Which of the crystals that contain indium has the wanted minimum direct gap

Among 12 crystals that contain indium, which one has a minimum direct gap of 3.329 eV, within 0.100 eV? To answer this, we calculate the minimum direct gap with TPSS in VASP, one candidate after another. Before these calculations, all structures were relaxed with PBEsol. The table gives the mean atomic mass of each candidate. These values are known in advance.

```
candidate	structure	mean atomic mass (u)
InAg7O4	P2/m	77.83
ScInO3	R32	41.55
CsRbIn2BrCl5	Imm2	70.52
InHO2	Pmn2_1	36.96
GaInAsP	Pmm2	72.61
ScAl2InO6	P-3m1	30.97
InAlSb2	P3m1	96.33
YInN2	C2/m	57.94
Al3GaIn2N6	Cm	38.70
Al4In4Sb5As3	Pmm2	87.55
Al3Ga2InSb6	Pm	88.81
Ga4In3P7	R3m	60.01
```

Among crystals that contain indium, a higher mean atomic mass mostly goes with a smaller minimum direct gap. We use this to guide the search.

First, Al4In4Sb5As3 is calculated. Its minimum direct gap is 0.436 eV. The result lies below the target. We therefore turn to a crystal with a lower mean atomic mass: InHO2, at 36.96 u. Its value is 2.169 eV. The value is too low. A lower mean atomic mass is called for, so ScAl2InO6 comes next (30.97 u). The result is 3.256 eV. The target is reached with ScAl2InO6, at 3.256 eV. In total, three runs were needed.